We search among 13 crystals of three elements for one with a volume per atom of 24.27 Å³ within 0.50 Å³, computing one candidate after the other with r2SCAN+D4 in the unnamed code.

Each candidate comes with a known mean atomic mass, listed below.

| candidate | structure | mean atomic mass (u) |
|---|---|---|
| CuAg3Br4 | P-43m | 88.3 |
| LaGaO3 | R-3c | 51.3 |
| LaGaO3 | Imma | 51.3 |
| ZnCdSe2 | P-4m2 | 83.9 |
| In2PN | Pmn2_1 | 68.7 |
| LuGaO3 | R-3 | 58.5 |
| Al2AsP | R3m | 40.0 |
| NaAlO2 | R-3m | 20.5 |
| CsS2O6 | R-3m | 32.6 |
| B2PN | P-6m2 | 16.7 |
| Al2In3P5 | I-4m2 | 55.3 |
| AlAgS2 | P6_3/mmc | 49.7 |
| GaInS2 | P6_3mc | 62.2 |

Earlier results for crystals of three elements show that those with a higher mean atomic mass mostly have a larger volume per atom. We use this to guide the choice.

The first candidate is In2PN, and its volume per atom comes out as 19.87 Å³.

That is too low, so we take a crystal with a higher mean atomic mass: ZnCdSe2, with 83.9 u. It gives 24.08 Å³.

With this the target 24.27 Å³ is reached, and this crystal is our answer. The search uses two runs.